At which pressure does ZnTe (P6_3mc) reach a density of 5.82 g/cm³, within 0.02 g/cm³? We answer that by running r2SCAN calculations in the unnamed plane-wave code. We can only run it at 0, 1, 2 and 4 GPa, so those are the settings to pick from.

At 0 GPa, the result is 5.61 g/cm³.

So far the result is too low. The physics helps here: pressure raises the density. Following that, we pick 2 GPa, which comes out at 5.82 g/cm³.

This is close enough to 5.82 g/cm³, within the tolerance, so the search is done after two runs.